### The transverse speed of sound of crystals of four elements: locating a target value

Calculations with MACE-MPA-0 in MACE 0.3.16 are used to search 12 crystals of four elements for one with a transverse speed of sound of 4.4 km/s, within 0.1 km/s. Only one candidate is calculated at a time.

Below, each candidate is listed together with its known mean atomic mass.

\begin{tabular}{lr}
\hline
candidate & mean atomic mass (u) \\
\hline
Fe2Ni5Pd4Pt (Pm) & 85.49 \\
LaInRh2Sb (I4mm) & 116.26 \\
Al3Ga3As2P4 (Cm) & 46.99 \\
AlGa2InO6 (R3) & 37.72 \\
KFeNiAs2 (I-4m2) & 60.70 \\
Si5GeSnC5 (P3m1) & 32.65 \\
Ta2NbAlCo8 (C2/m) & 79.44 \\
Al4GaCuO8 (F-43m) & 26.37 \\
SnPb5Se2S4 (Cmmm) & 120.07 \\
ZrNbCrN3 (Imm2) & 46.36 \\
Ga6Sb2P3N (P3m1) & 64.07 \\
Hf4Al6AgAu (C2/m) & 98.39 \\
\hline
\end{tabular}

For crystals of four elements, earlier results indicate that the transverse speed of sound is mostly lower where the mean atomic mass is higher. This trend is used in choosing the next candidate. Hf4Al6AgAu is calculated first. The result is 3.0 km/s. As the result is too low, ZrNbCrN3 is taken next, its mean atomic mass of 46.36 u being lower. The calculation gives 3.2 km/s. This is too low, so a crystal with a lower mean atomic mass is taken next: Al4GaCuO8, whose mean atomic mass is 26.37 u. It gives 4.4 km/s. This crystal meets the target within the tolerance, and no further candidates are examined after three runs.